The search ran over 17 crystals of two elements, looking for an elastic constant C13 of 69.36 GPa within 6.00 GPa. Candidates were calculated one after another with MACE-MPA-0 in MACE. From earlier calculations we already had the volume per atom of each candidate, listed below.

| candidate | structure | volume per atom (Å³) |
|---|---|---|
| NiSn2 | P-3m1 | 21.075 |
| Pt2Ru3 | P-3m1 | 16.721 |
| TaW3 | P4_2/mmc | 16.777 |
| Cu7Mo6 | R-3m | 13.463 |
| AuBi4 | P4/nbm | 29.968 |
| CrSi2 | P6_422 | 11.896 |
| Fe4Pd | R-3m | 12.745 |
| VAl | P4/mmm | 14.338 |
| Si11Sn | P3m1 | 21.647 |
| V2O3 | R-3c | 10.652 |
| Si7Ge3 | R3m | 21.240 |
| HfIr | P4/mmm | 17.436 |
| PtGe4 | P4/nbm | 18.616 |
| TiAl | NiAs type | 16.448 |
| SnS2 | I-42d | 29.734 |
| Al2Ir | P-62m | 14.636 |
| Ta5Mo3 | P4/mmm | 17.165 |

The choice was guided by earlier results for crystals of two elements, where those with a larger volume per atom mostly had a lower elastic constant C13.

The search began with Pt2Ru3, at 139.44 GPa.

The value was too high. Next came Si11Sn, a crystal with a larger volume per atom (21.647 Å³), and it gave 39.34 GPa.

A straight line through the last two results put the target at a volume per atom of about 20.170 Å³. Of the crystals left, NiSn2 came nearest, with 21.075 Å³, and it gave 61.45 GPa.

It was too low, so we went for a crystal with a smaller volume per atom. That was PtGe4, at 18.616 Å³, and it came out at 71.76 GPa.

That matched the target of 69.36 GPa, and the search ended after four runs.